At which biaxial strain in the (0001) plane does the maximum zone-centre phonon frequency without LO shift of MgZnO2 (P3m1) reach 508.37 cm⁻¹, within 1.00 cm⁻¹? We answer this with PBE calculations in VASP. We can run calculations at -1, 0, +1 and +2 %, and at no other settings.

A first calculation at 0 % yields 515.95 cm⁻¹. Since the result is too high and the direction is not yet known, a second run at -1 % is needed. It yields 523.96 cm⁻¹. A linear estimate through the two most recent results points to about +0.9 %. At +1 %, the nearest setting available, we get 508.05 cm⁻¹. This meets the tolerance, and the search ends here, having taken three runs in total.